To find the pressure that gives SrCN2 (R-3m) a mean nearest-neighbour distance of 1.573 Å within 0.002 Å, I ran PET-OMat-S calculations in UPET 0.3.1. We can only run the calculations at 0, 2, 4, 6 and 8 GPa.

The first setting is 0 GPa. The result is 1.593 Å.
The value so far is too high. Since pressure usually brings the atoms closer together, the next run was 2 GPa, which gave 1.582 Å.
A straight line through the last two runs reaches the target at about 3.6 GPa. The nearest available setting is 4 GPa, which gives 1.573 Å.
This lies within the tolerance of the target, which ends the search.

For reference, the full list of runs, oldest first:

| pressure (GPa) | mean nearest-neighbour distance (Å) |
|---|---|
| 0 | 1.593 |
| 2 | 1.582 |
| 4 | 1.573 |